Which of 13 sheets that contain sulfur has an electron affinity of 5.5 eV, within 0.1 eV? To answer this, we run rev-vdW-DF2 calculations in VASP, one candidate at a time.

The table below lists the band gap for each candidate, taken from earlier calculations.

```
candidate	form	band gap (eV)
PbSnS2	2 layers	1.02
W2SeS3	single layer	1.79
PtSn2S6	single layer	1.42
W2Se3S	single layer	1.63
Bi2S3	parallel, S over S	0.95
WS2	5 layers	1.08
SnPS3	3 layers	1.55
HfS3	single layer	1.07
ZrSn2S6	2 layers	0.83
HfS2	4 layers	0.37
SnSO4	2 layers	3.85
PtSnS4	2 layers	0.96
HfSn2S6	single layer	0.95
```

Earlier results show a trend for sheets that contain sulfur. When their band gap is larger, their electron affinity is mostly smaller, so I let this guide the choice.

Our first calculation treats SnPS3 and gives an electron affinity of 4.3 eV. The value falls short of the target. We therefore try HfS2, which has a smaller band gap of 0.37 eV, and obtain 6.2 eV. The last two results suggest, by a straight line, a band gap of about 0.80 eV for the target. Among the candidates left, ZrSn2S6 (0.83 eV) is nearest, and its result is 5.9 eV. A linear estimate from the last two results points to a band gap of about 1.44 eV. PtSn2S6 comes closest among those left, with 1.42 eV, and gives 5.1 eV. We fit a straight line to the last two results and obtain a band gap of about 1.12 eV for the target. The closest remaining candidate, WS2 with 1.08 eV, gives 4.3 eV. With WS2, the result moves the wrong way, contrary to the rule of thumb. This shows that more than the band gap matters, so we keep searching. To raise the result, we look for a crystal with a smaller band gap. Bi2S3, at 0.95 eV, gives 5.5 eV. That is close enough to 5.5 eV, and the search ends with this crystal.